Among 9 crystals that contain zinc, one with a band gap of 4.5 eV is sought. The tolerance is 0.1 eV. Candidates are calculated one after another with HSE06@PBE in GPAW 26.7.0. Before these calculations, all structures were relaxed with PBEsol. The table below lists the known mean atomic mass of each candidate.

```
candidate    structure  mean atomic mass (u)
ZnH4SN2           P2_1                    16
MgZnO2           P-3m1                    30
Mg4ZnCdO6         P2/m                    31
ZnCdSe2          P-4m2                    84
Cs2ZnCl4        P2_1/m                    68
Zn6AlGa2BN8         P1                    38
Zn3Te2Se          C222                    88
MgZnHg2Se4        Pmm2                   101
ZnPbSb4O12       P-31m                    53
```

The choice of candidates is guided by earlier results. For crystals that contain zinc, those with a higher mean atomic mass mostly have a smaller band gap. The search starts with ZnCdSe2. The result is 1.7 eV. The value is below the target. The next candidate should have a lower mean atomic mass. Mg4ZnCdO6 has 31 u, and it gives 4.1 eV. By a straight line through the last two points, the target lies near a mean atomic mass of 22 u. Of the candidates left, ZnH4SN2 is closest, with 16 u. It yields 4.4 eV. The result matches the target of 4.5 eV within the tolerance. The search ends with this crystal.